The question: at which biaxial strain in the (0001) plane does the density of LaGa2 (P6/mmm) reach 6.338 g/cm³, within 0.006 g/cm³? We answer it with PET-OMat-S calculations in UPET 0.3.1. The setting is limited to a fixed set. It can take -0.5, 0, +0.5 and +1 %, and nothing in between.

The search begins at -0.5 %, where the value is 6.419 g/cm³. The value so far is too high. Since stretching a crystal usually lowers its density, the next setting is +0.5 %. It gives 6.341 g/cm³. The tolerance is met, and no further run is needed.